Search among crystals that contain scandium for a given mean nearest-neighbour distance

Using PBE in VASP 6.6.1, candidates from 14 crystals that contain scandium are calculated in turn to find a mean nearest-neighbour distance of 2.17 Å, within 0.02 Å.

Known mean atomic mass of each candidate:

| candidate | mean atomic mass (u) |
|---|---|
| ScInSiGeO7 (P1) | 33.86 |
| BaLiScTeO6 (F-43m) | 41.28 |
| Sc2GaInN4 (Fmmm) | 41.31 |
| Sc2Sb2Te5Se (Pm) | 105.04 |
| Sc3NiBC3 (Cm) | 30.05 |
| Sc2GaIn3N6 (Cm) | 49.01 |
| ScGa2In3N6 (P3m1) | 51.08 |
| Sc4AlGa3N8 (Pm) | 33.00 |
| Sc2FeRuO6 (R3) | 34.28 |
| LuScAlGaO6 (Cm) | 41.26 |
| Sc3In2N5 (R-3m) | 43.45 |
| ScCuSe2 (I-42d) | 66.61 |
| Sc4GaInN6 (Pmmn) | 37.37 |
| ScAlIn2N4 (P2/m) | 44.70 |

Earlier results for crystals that contain scandium show that those with a higher mean atomic mass mostly have a larger mean nearest-neighbour distance. This guides the choice.

Starting with Sc2Sb2Te5Se: 2.88 Å.

The value lies above the target. A lower mean atomic mass is called for, and ScGa2In3N6, at 51.08 u, gives 2.06 Å.

Linear estimate from the last two results: a mean atomic mass of about 58.32 u. Next is ScCuSe2 (66.61 u), the closest left, with 2.49 Å.

Target 2.17 Å not reached. The rule behind the search and the results to date point to a mean atomic mass between 51.08 u and 66.61 u. No untried candidate lies there. The closest result came from ScGa2In3N6, with 2.06 Å.